We look for the pressure at which Ga2TeSe (R3m) has a density of 5.609 g/cm³. A difference of 0.020 g/cm³ is allowed. The runs use MACE-MPA-0+D3(BJ) in MACE 0.3.16. The available settings are 0, 1, 2 and 3 GPa. Runs at any other setting are not possible.

We begin with 0 GPa and obtain 5.329 g/cm³. The last run gives a value that is too low. The next setting follows from the fact that pressure raises the density. It is 1 GPa, and it gives 5.483 g/cm³. By a straight line through the last two runs, the target lies near 1.8 GPa. The nearest setting is 2 GPa. It yields 5.617 g/cm³. This is close enough to 5.609 g/cm³. The search ends after three runs.